At which pressure does the volume per atom of Sb (Pm-3m) reach 27.856 Å³, within 0.040 Å³? Calculations with PBEsol in VASP answer this. Only a discrete set of settings can be examined here, namely 0, 0.5, 1, 1.5 and 2 GPa.

The first run, at 0 GPa, gives 28.747 Å³. The value so far is too high. Since pressure lowers the volume per atom, the next setting lies on the side that corrects this, and it is 1 GPa. It gives 28.290 Å³. By a linear estimate from the two latest runs the target lies at about 1.95 GPa, so the next run is made at 2 GPa, the nearest setting available. It gives 27.871 Å³. The result meets the target of 27.856 Å³ within the tolerance, which ends the search after three runs.